This section searches for the biaxial strain in the (11-20) plane at which Ba2Ag2BiP (P-6m2) has a volume per atom of 28.08 Å³, within 0.05 Å³. The runs use PBEsol in the unnamed plane-wave code. The data set covers -1.5, -0.75, 0, +0.75 and +1.5 % and no intermediate settings.

The first run, at 0 %, gives 28.65 Å³.

So far the result is too high, and stretching a crystal usually gives it more volume. This points to -1.5 % as the next setting. It gives 28.10 Å³. This is within the tolerance, so the search ends here.